This memo tracks a search on HfO2 (P4_2/nmc). The biaxial strain in the (100) plane is varied until the strain normal to the plane is 1.925 % within 0.200 %. All runs use PBEsol in VASP 6.6.1. Runs are possible at -2.4, -1.2, +1.2 and +2.4 % only.

Start at +2.4 %. Result: -1.825 %. The last result was too low. The next step follows because a crystal that is stretched in a plane usually gets thinner across it. It is +1.2 %, which gives -0.929 %.

A straight line through the last two runs reaches the target at about -2.6 %. The nearest available setting is -2.4 %. It gives 1.951 %. The result is close enough to 1.925 %. The search ends here, after three runs.